Target Debye temperature of BP (zinc blende): determination of the share of B replaced by Al

Calculations with PBEsol in VASP determine the share of B replaced by Al at which the Debye temperature of BP (zinc blende) comes to 528.22 K, within 30.00 K. Runs can be performed at 0, 33.3, 66.7 and 100 % and at no other setting.

At 66.7 %, the first result is 631.94 K. The result exceeds the target, and one run cannot show the way, so a run at 33.3 % follows. It yields 787.84 K. A straight line through the last two runs reaches the target at about 89 %. The nearest available setting, 100 %, gives 534.79 K. The result is within the tolerance, so the search stops here, after three runs.